### Searching films that contain indium for a wanted ionisation energy

Among 8 films that contain indium, we look for an ionisation energy of 5.03 eV. Anything within 0.05 eV will do. The ionisation energy comes from PBE+D3 calculations in SIESTA, done for one candidate after another. A note on structures. These were relaxed with PBE before the calculations here. We already know the band gap of every candidate from earlier calculations. Here they are.

```
candidate,crystal structure,film,band gap (eV)
GaIn2P3(100),I-4m2,6.1 Å,0.54
AlIn4P5(100),Imm2,4.1 Å,1.98
AlInO3(010),Cc,6.1 Å,2.02
InBSbP(11-20),P3m1,5.9 Å,0.31
In2Si2O7(110),C2/m,10.5 Å,1.98
InGaZnO4(11-20),R3m,5.0 Å,1.13
Al2In3SbAs4(11-20),R3m,4.3 Å,1.70
AlInP2(11-20),R3m,6.1 Å,0.62
```

We can use a trend seen in films that contain indium. Those with a larger band gap mostly have a higher ionisation energy.

1. Candidate one is AlInO3(010), with a result of 6.37 eV.
2. Above the target, so the next candidate should have a smaller band gap. AlInP2(11-20), at 0.62 eV, gives 5.32 eV.
3. Too high, so the next pick has a smaller band gap. That is InBSbP(11-20), at 0.31 eV, and it comes out at 4.75 eV.
4. A linear estimate from the last two results points to a band gap near 0.46 eV. The closest remaining candidate is GaIn2P3(100), with 0.54 eV. Its result is 5.12 eV.

The search is over, and it found no match. Keep in mind what the rule told us. The wanted band gap lies between 0.31 eV and 0.54 eV. Every untried candidate falls outside this range. For reference, GaIn2P3(100) gave the closest result, 5.12 eV.